I want the density of Al5As4P (R3m) to come to 3.535 g/cm³, within 0.005 g/cm³, and I search for the biaxial strain in the (0001) plane that achieves this with GFN1-xTB calculations in tblite. You can choose among -1, -0.5, 0, +0.5 and +1 %, since these are the settings at which runs can be done.

At −0.5 %, the first result is 3.606 g/cm³.

The value so far is too high. Since stretching a crystal usually lowers its density, I know which side to search on, and I try 0 % next. It gives 3.581 g/cm³.

A straight line through the last two runs reaches the target at about +0.92 %. The nearest setting available is +1 %, and it gives 3.534 g/cm³.

That is close enough to 3.535 g/cm³, and the search ends.

The table below lists all the runs I have just described, in the order in which I made them.

```
strain (%)  density (g/cm³)
−0.5                  3.606
0                     3.581
1                     3.534
```